At which biaxial strain in the (0001) plane does the maximum zone-centre phonon frequency without LO shift of C (P6_3/mmc) come to 1556.00 cm⁻¹, within 6.00 cm⁻¹? We determine this with LDA in GPAW 26.7.0. Only the settings -1, -0.5, 0, +0.5 and +1 % are open to calculation.

A first calculation at 0 % gives 1611.59 cm⁻¹. Since the result is too high and one run does not fix the direction, a second run follows at −0.5 %. It gives 1641.63 cm⁻¹. Drawing a straight line through the last two results, we expect the target at about +0.93 %. The nearest setting, +1 %, yields 1552.50 cm⁻¹. The result meets the target within the tolerance, and the search stops after three runs.